**Setting the density of Gd2O3 (P-3m1) through the biaxial strain in the (11-20) plane**

Calculations with PET-OMat-S, carried out in UPET 0.3.1, are used to find the biaxial strain in the (11-20) plane at which Gd2O3 (P-3m1) has a density of 8.39 g/cm³, to within 0.01 g/cm³. At settings other than -1.6, -0.8, 0, +0.8 and +1.6 %, no runs could be done.

The calculation at 0 % serves as a starting point and gives 8.32 g/cm³. It is known that stretching a crystal usually lowers its density. With the current value too low, the search therefore moves to -0.8 %, where the result is 8.39 g/cm³. The result therefore agrees with the target of 8.39 g/cm³ within the tolerance, and no further run is needed.